I look for the strain along [001] under uniaxial stress at which the uniaxial stress of AlFe (CsCl type) comes to 2.2 GPa, within 0.3 GPa, using PBE in CP2K. I can give results for -2, -1, +1 and +2 % only, since these are the settings at which runs are possible.

The first run, at +1 %, gives 1.5 GPa.

The value so far is too low. Since more stretching needs more tensile stress, I moved to +2 %, which gave 2.8 GPa.

I could not find a setting within the tolerance. +1 % and +2 % are adjacent settings whose results bracket 2.2 GPa, yet both miss it. +2 % comes closest, at 2.8 GPa. Interpolating linearly between them puts the target at about +1.5 %.